The target is a volume per atom of 20.663 Å³ for HfCd2Cu4SnS8 (Amm2), with a tolerance of 0.009 Å³. The setting varied is strain along [100] under uniaxial stress, and each point is calculated with PBEsol in GPAW. Only -1.6, -0.8, 0, +0.8 and +1.6 % can be used as settings for the runs.

At -1.6 %, the first calculation yields 20.564 Å³. The value so far is too low. Since stretching a crystal usually gives it more volume, the next run uses -0.8 %, which gives 20.614 Å³.

A straight line through the last two results puts the target near -0.02 %. We run the nearest available setting, 0 %, and get 20.662 Å³. This meets the target within the tolerance, which ends the search.

All runs described above are listed below in the order they were made.

| strain (%) | volume per atom (Å³) |
|---|---|
| -1.6 | 20.564 |
| -0.8 | 20.614 |
| 0 | 20.662 |